We want the biaxial strain in the (001) plane at which Ba2ZrTiO6 (P4/mmm) has a volume per atom of 14.023 Å³, give or take 0.040 Å³. The runs below use MACE-MPA-0 in MACE. You can't pick an arbitrary value here. Runs are possible only at -2.4, -1.2, 0, +1.2 and +2.4 %.

I started at 0 %, which gives 14.240 Å³. At this point the result is too high. The physics helps here: stretching a crystal usually gives it more volume. So −2.4 % is the sensible next step, and it returns 13.801 Å³. Fitting a straight line to the last two runs suggests −1.2 %. The closest setting on offer is −1.2 %, and the result is 14.019 Å³. That meets the target within the tolerance, and the search ends here.

Below is a summary of every calculation mentioned above, listed in the order it was done.

| strain (%) | volume per atom (Å³) |
|---|---|
| 0 | 14.240 |
| −2.4 | 13.801 |
| −1.2 | 14.019 |